A search among crystals that contain oxygen for a prescribed minimum direct gap

We search 10 crystals that contain oxygen for one with a minimum direct gap of 1.8 eV within 0.1 eV, calculating minimum direct gap with PBE+rVV10L in VASP for one candidate at a time. All structures had been relaxed with PBE+D3(BJ) prior to these calculations.

The candidates and their known mean atomic mass:

```
candidate  structure  mean atomic mass (u)
LiAsO2          P3m1                 28.46
Ta2O5         P2_1/m                 63.13
LiSbO2          P3m1                 40.17
HfTi2GeO8       Pmm2                 39.57
CdSnO2            Pm                 65.78
PbO             Pbcm                111.60
LiPO2           P3m1                 17.48
MgSnO2        P2_1/m                 43.75
Se5O              C2                 68.48
LaBiS2O       P4/nmm                 85.60
```

Among crystals that contain oxygen, previous calculations indicate that those with a higher mean atomic mass mostly have a smaller minimum direct gap, which is used to select the next candidate.

The search starts with LaBiS2O: 0.9 eV. The value falls short of the target. LiSbO2, whose mean atomic mass is lower at 40.17 u, is calculated next. It gives 1.7 eV. With this result, the crystal matching the target of 1.8 eV is found.